# Searching crystals of three elements for a wanted elastic constant C33

We are looking for a crystal among 13 crystals of three elements whose elastic constant C33 is 141.10 GPa to within 10.00 GPa. The elastic constant C33 is calculated for one candidate after another, using PET-MAD-S 1.6 in UPET.

Before starting, it helps to look at the mean nearest-neighbour distance of the candidates, which earlier calculations have already provided.

```json
[
  {"candidate": "Pb2NCl (R-3m)", "mean nearest-neighbour distance (Å)": 2.733},
  {"candidate": "Ba3SeS2 (P-3m1)", "mean nearest-neighbour distance (Å)": 3.235},
  {"candidate": "GePb6C5 (R3)", "mean nearest-neighbour distance (Å)": 2.351},
  {"candidate": "RuWC2 (P3m1)", "mean nearest-neighbour distance (Å)": 1.986},
  {"candidate": "TaMoN2 (P-3m1)", "mean nearest-neighbour distance (Å)": 2.203},
  {"candidate": "Ge3Se2S (P-3m1)", "mean nearest-neighbour distance (Å)": 2.772},
  {"candidate": "MgCd4Se5 (I-4m2)", "mean nearest-neighbour distance (Å)": 2.630},
  {"candidate": "SiSnAs2 (I-42d)", "mean nearest-neighbour distance (Å)": 2.501},
  {"candidate": "Hg2PBr (R3m)", "mean nearest-neighbour distance (Å)": 2.569},
  {"candidate": "In6PN5 (P3m1)", "mean nearest-neighbour distance (Å)": 2.188},
  {"candidate": "WPbO4 (I4_1/amd)", "mean nearest-neighbour distance (Å)": 1.908},
  {"candidate": "Si14GeSn (P-42m)", "mean nearest-neighbour distance (Å)": 2.381},
  {"candidate": "Si12Ge3Sn (R3m)", "mean nearest-neighbour distance (Å)": 2.381}
]
```

Earlier results for crystals of three elements show that those with a larger mean nearest-neighbour distance mostly have a lower elastic constant C33. We used this to guide our choice of candidates.

We start with Si14GeSn. Its elastic constant C33 is 130.74 GPa.

This is too low, so we next take a crystal with a smaller mean nearest-neighbour distance: GePb6C5, whose mean nearest-neighbour distance is 2.351 Å. It gives 149.28 GPa.

This is the crystal we were looking for, so the search ends here after two runs.